# Finding the right pressure for a chosen lattice parameter a in BiSbO4 (I4_1/a)

We look for the pressure that gives BiSbO4 (I4_1/a) a lattice parameter a of 5.340 Å, within 0.004 Å. Each run is a PBE calculation in VASP 6.6.1. Runs were possible at a fixed set of settings only. These were 0, 2.5, 5 and 7.5 GPa.

The first run is at 0 GPa. It gives 5.391 Å.

The search tries 5 GPa next and gets 5.338 Å. The reason for this choice is simple. The value was too high, and pressure usually shortens the lattice parameters.

This is close enough to the target of 5.340 Å. The search stops after two runs.

Between the runs, interpolation places the exact target of 5.340 Å at around 4.81 GPa.